At what strain along [010] under uniaxial stress does the minimum direct gap of Al2InSbAs2 (Imm2) come to 0.66 eV, within 0.01 eV? Calculations with PBEsol in GPAW provide the answer. I could run the calculations only at the following settings: -0.8, 0, +0.8 and +1.6 %.

At 0 %, the first calculation yielded 0.62 eV. As the result was below the target and its direction of change was not yet known, I tried -0.8 % next and obtained 0.66 eV. The result meets the target of 0.66 eV within the tolerance, which ended the search after two runs.